You want to know which of 10 crystals that contain palladium comes to a Fermi velocity of 5.32 ×10⁵ m/s, give or take 0.30 ×10⁵ m/s. I work through them one at a time with LDA in VASP. Earlier calculations give the volume per atom for each candidate, listed below.

| candidate | volume per atom (Å³) |
|---|---|
| TiPdSi2 (P4/mmm) | 13.58 |
| AuPd (R-3m) | 15.40 |
| PdPt (CsCl type) | 14.61 |
| CoPd (R-3m) | 12.39 |
| FeCo2Pd (P4/mmm) | 11.38 |
| InAgAuPd (F-43m) | 16.54 |
| PdSi (rock salt) | 15.31 |
| AuPdSn2 (P-3m1) | 20.46 |
| ZnPd3 (R-3m) | 13.88 |
| Pd3Ir (P-3m1) | 14.14 |

For crystals that contain palladium, earlier results show the volume per atom and the Fermi velocity mostly rising together. I use this to pick the next candidate.

1. For Pd3Ir, the first candidate, the Fermi velocity comes out at 2.53 ×10⁵ m/s.
2. The result falls short, so a crystal with a larger volume per atom comes next. For InAgAuPd (16.54 Å³) I get 11.71 ×10⁵ m/s.
3. A straight line through the last two results puts the target at a volume per atom of about 14.87 Å³. Of the crystals left, PdPt comes nearest (14.61 Å³), and it gives 5.28 ×10⁵ m/s.

This meets the target 5.32 ×10⁵ m/s within the tolerance, and the search ends with this crystal.